### Tuning the maximum zone-centre phonon frequency without LO shift of BiSbTeSe2 (single layer) through the biaxial strain in its plane

The aim of this part of the work was to locate the biaxial strain in its plane for which the maximum zone-centre phonon frequency without LO shift of BiSbTeSe2 (single layer) equals 183 cm⁻¹ within a tolerance of 1 cm⁻¹. The calculations were carried out with PET-OMat-S in UPET. Since runs are possible only at -2, -1, 0, +1 and +2 %, the answer is restricted to these values.

An initial calculation at +1 % yields 171 cm⁻¹. With the value below the target and only one run available, we probed the dependence with a calculation at 0 %, which gives 177 cm⁻¹. A straight line through the last two results reaches the target at about -1.0 %. The nearest available setting is -1 %, which gives 184 cm⁻¹. The result is thus within the tolerance, and the search concluded after three runs in total.